Problem: at which biaxial strain in the (110) plane does the mean nearest-neighbour distance of CoNi2Si6 (I4/mmm) reach 2.3245 Å, within 0.0006 Å? Calculations with PBE in the unnamed plane-wave code answer this. The set of settings for which results can be obtained is limited to -1, -0.5, 0, +0.5 and +1 %.

First run: -1 %, result 2.3181 Å. The last result is too low, and stretching a crystal usually moves its atoms apart. Accordingly, -0.5 % is tried next. It yields 2.3211 Å. A straight line through the last two runs reaches the target at about +0.07 %. The nearest available setting is 0 %, which gives 2.3242 Å. The result lies within the tolerance, and the search stops here, after three runs.